Finding the biaxial strain in the (010) plane that gives ZrHf4Ti3O4 (Cm) a target volume per atom

The aim of this search is to find the biaxial strain in the (010) plane at which the volume per atom of ZrHf4Ti3O4 (Cm) reaches 14.62 Å³, within 0.03 Å³. Each run is a MACE-MPA-0 calculation in MACE. Runs are available only at the following settings: -1.6, -0.8, 0, +0.8 and +1.6 %.

The starting point is 0 %, and the result there is 14.35 Å³.

The current result is too low. Since stretching a crystal usually gives it more volume, the next setting is chosen on the side that corrects this, which is +1.6 %. It gives 14.62 Å³.

The search is complete after two runs, because this value is within the tolerance.